The candidates are 10 crystals that contain rubidium, and the target is a mean nearest-neighbour distance of 2.2134 Å, within 0.0600 Å. Calculations with SevenNet-l3i5 in SevenNet 0.13.0 treat them one at a time.

Known values of mean atomic mass for the candidates are as follows.

```json
[
  {"candidate": "RbLaTi2O6 (P4/mmm)", "mean atomic mass (u)": 41.6},
  {"candidate": "RbKFe4As4 (Cmmm)", "mean atomic mass (u)": 64.8},
  {"candidate": "RbKHg2F6 (P4/mmm)", "mean atomic mass (u)": 64.0},
  {"candidate": "RbAgI2 (P-3m1)", "mean atomic mass (u)": 111.8},
  {"candidate": "Rb2AgSbBr6 (Fm-3m)", "mean atomic mass (u)": 88.0},
  {"candidate": "Rb2MnSe2 (Ibam)", "mean atomic mass (u)": 76.8},
  {"candidate": "RbI (rock salt)", "mean atomic mass (u)": 106.2},
  {"candidate": "RbAgCl2 (P-3m1)", "mean atomic mass (u)": 66.1},
  {"candidate": "Rb2Se (antifluorite)", "mean atomic mass (u)": 83.3},
  {"candidate": "CsRb (P4/mmm)", "mean atomic mass (u)": 109.2}
]
```

Earlier results for crystals that contain rubidium show that those with a higher mean atomic mass mostly have a larger mean nearest-neighbour distance, and this guides the choice of candidates.

First, RbAgCl2 is calculated, giving a mean nearest-neighbour distance of 2.9825 Å. With the result above the target, the search moves to a lower mean atomic mass and takes RbKHg2F6 (64.0 u), which gives 2.4864 Å. A value that is too high calls for a lower mean atomic mass, so RbLaTi2O6, whose mean atomic mass is 41.6 u, is calculated next, giving 2.1310 Å. After three runs, the search stops short of its aim. The accumulated results and the guiding rule place the mean atomic mass of the wanted crystal between 41.6 u and 64.0 u. None of the remaining candidates lies in that interval, and the nearest value obtained was 2.1310 Å, for RbLaTi2O6.